Target for Ga8As7P (Cm): transverse speed of sound of 3.053 km/s, tolerance 0.020 km/s. The setting varied is share of Ga replaced by Al. Calculations use MACE-MPA-0 in MACE. Only 25, 62.5, 75 and 100 % are open for calculation.

The starting run, at 100 %, yields 3.227 km/s. Starting at an end of the range gave a value that was too high. That leaves settings on one side only. The next run uses 62.5 % and gives 2.975 km/s.

A straight line through the last two runs reaches the target near 74 %. Nearest available setting 75 % gives 3.054 km/s. That meets the target of 3.053 km/s within tolerance. Search closed after three runs.